Locating the biaxial strain in the (001) plane at which Si11Ge (P-4m2) attains a given mean nearest-neighbour distance

The biaxial strain in the (001) plane at which the mean nearest-neighbour distance of Si11Ge (P-4m2) attains 2.361 Å, within 0.002 Å, was located by means of LDA calculations in CP2K. Runs are available at 0, +1.2, +2.4 and +3.6 % and at no other settings.

We began at 0 %, which yielded 2.337 Å.

The value obtained so far was too low. Since stretching a crystal usually moves its atoms apart, the next run used +2.4 %, which gave 2.361 Å. With this value inside the tolerance, the search was concluded.